Using r2SCAN in VASP, I calculate the effective electron mass of 14 crystals that contain germanium one at a time until one reaches 0.238 mₑ within 0.020 mₑ. Earlier calculations provide the minimum direct gap for all candidates, as follows.

```json
[
  {"candidate": "Ge2SnS2O4 (P1)", "minimum direct gap (eV)": 2.286},
  {"candidate": "CsRbGe2Br6 (Pm)", "minimum direct gap (eV)": 3.669},
  {"candidate": "Si11Ge (P3m1)", "minimum direct gap (eV)": 1.247},
  {"candidate": "Ge3SnO8 (P2/m)", "minimum direct gap (eV)": 2.007},
  {"candidate": "AgGeBO4 (I-4)", "minimum direct gap (eV)": 2.619},
  {"candidate": "ZrSiGe2O6 (Pmm2)", "minimum direct gap (eV)": 2.660},
  {"candidate": "CsGeIBr2 (Amm2)", "minimum direct gap (eV)": 1.030},
  {"candidate": "Si11GeN16 (P1)", "minimum direct gap (eV)": 5.075},
  {"candidate": "Ca2GeO4 (I4/mmm)", "minimum direct gap (eV)": 4.438},
  {"candidate": "Ge3N4 (Fd-3m)", "minimum direct gap (eV)": 2.684},
  {"candidate": "ZrTi2GeO8 (Cm)", "minimum direct gap (eV)": 3.348},
  {"candidate": "GeSnO4 (P312)", "minimum direct gap (eV)": 3.197},
  {"candidate": "ZrHfGe2O6 (Pmm2)", "minimum direct gap (eV)": 2.164},
  {"candidate": "ZrHf2GeO8 (Pm)", "minimum direct gap (eV)": 4.619}
]
```

Among crystals that contain germanium, a larger minimum direct gap has mostly gone with a larger effective electron mass in earlier results, and this guides my choice.

The search begins with Ge3N4. Its effective electron mass is 0.382 mₑ.

Too high, so I move to a smaller minimum direct gap and pick Ge3SnO8 (2.007 eV). The result is 0.236 mₑ.

That matches the target of 0.238 mₑ within the tolerance, and I stop after two runs.